The search covers 10 crystals that contain magnesium. Goal: a band gap of 3.070 eV, within 0.100 eV. Each candidate is run separately with PBE in the unnamed plane-wave code.

Earlier calculations give the volume per atom of each candidate:

```
candidate,structure,volume per atom (Å³)
MgGeP2,Pna2_1,22.7
MgO,Pm-3n,14.9
Mg2WGeO6,R3,11.4
GdMgHgPt,F-43m,21.4
MgSeO4,Cmcm,12.8
MgAuPb8,C222,30.8
MgZn2Ge3O6,P3m1,15.7
Li2MgBi,P4/mmm,21.3
CaMg2AsN,C2/m,21.7
MgTiTlAg,F-43m,19.7
```

The choice rests on earlier results for crystals that contain magnesium. There, the band gap is mostly smaller where the volume per atom is larger. To begin, MgO was calculated. It gives 2.908 eV. To bring the value up, the next candidate has a smaller volume per atom: MgSeO4 (12.8 Å³). It returns 3.026 eV. With this result, the crystal sought is identified.